Adjusting strain along [0001] under uniaxial stress to reach a given uniaxial stress in Mg5ZnTe6 (P-31m)

Goal: a uniaxial stress of -1.55 GPa for Mg5ZnTe6 (P-31m), within 0.20 GPa, set by strain along [0001] under uniaxial stress. All runs are PBEsol calculations in the unnamed plane-wave code. Only the following settings are available for runs: -2, -1, +1 and +2 %.

Starting at -1 % gives -0.82 GPa.

The current value is too high, and more stretching needs more tensile stress. The search therefore moves to -2 %. The result there is -1.64 GPa.

The result lies within the tolerance, and no further runs are needed.